**Dependence of the strain normal to the plane of MgInNi2 (Heusler) on biaxial strain in the (001) plane**

Target: a strain normal to the plane of -1.19 % ± 0.20 % for MgInNi2 (Heusler). Parameter varied: biaxial strain in the (001) plane. Method: PBE, Quantum ESPRESSO. The protocol allows calculations at -1.5, -0.75, +0.75 and +1.5 % and at no intermediate or further settings.

Starting at +1.5 %, the calculation yields -2.31 %. At this stage the result is too low, and a crystal that is stretched in a plane usually gets thinner across it. Setting -0.75 % is therefore run next. It gives 1.16 %. The last two runs, joined by a straight line, place the target at about +0.77 %. At +0.75 %, the nearest setting available, the result is -1.22 %. This meets the target of -1.19 % within the tolerance, and the search stops here.